At which biaxial strain in the (001) plane does the volume per atom of Si2GeO6 (C2) equal 13.574 Å³, within 0.030 Å³? The question is answered by rigid-ion Morse calculations in LAMMPS. Results may be obtained at -0.75, 0, +0.75 and +1.5 %, but not at intermediate or other settings.

The search begins at 0 %, where the result is 13.743 Å³. At this stage the result was too high. It is known that stretching a crystal usually gives it more volume. Accordingly, the search moved to -0.75 %, where the calculated value was 13.555 Å³.

This satisfies the tolerance. In total the search comprised two runs. By interpolation between the calculated points, the setting for exactly 13.574 Å³ is about -0.674 %.